### Sn2SeS3 (P-3m1): adjusting share of Sn replaced by Hf to reach a set formation energy

We looked for the share of Sn replaced by Hf at which Sn2SeS3 (P-3m1) has a formation energy of −1.8090 eV/atom, to within 0.0600 eV/atom, using r2SCAN+D3(BJ) in the unnamed plane-wave code. The possible settings were 0, 25, 50, 75 and 100 %, and runs were restricted to these.

The first run, at 50 %, gave −1.1314 eV/atom. Too high. With only one point the direction was unclear, so we ran a second calculation at 75 %, which gave −1.4511 eV/atom. Still short of the target, though moving the right way. We went on to 100 %, which gave −1.8046 eV/atom. It lay within the tolerance, and the search stopped there.